# Finding the biaxial strain in the (100) plane at which NiPb3P4 (I-42m) reaches a target strain normal to the plane

Using the unnamed code at the PBE level, I search for the biaxial strain in the (100) plane that brings the strain normal to the plane of NiPb3P4 (I-42m) to -2.5 %, with a tolerance of 0.2 %. The settings available to me were -2, -1, +1 and +2 %, and I have no results in between.

At -2 %, the first calculation yields 2.4 %. At this point my result was too high. It is known that a crystal that is stretched in a plane usually gets thinner across it, so the next setting I chose was +1 %, and it yielded -1.2 %.

From a linear estimate based on the last two runs, I expect the target near +2.1 %. I run the closest available setting, +2 %, and obtain -2.4 %. The result agrees with -2.5 % within the tolerance, which concluded the search. In total I made three runs.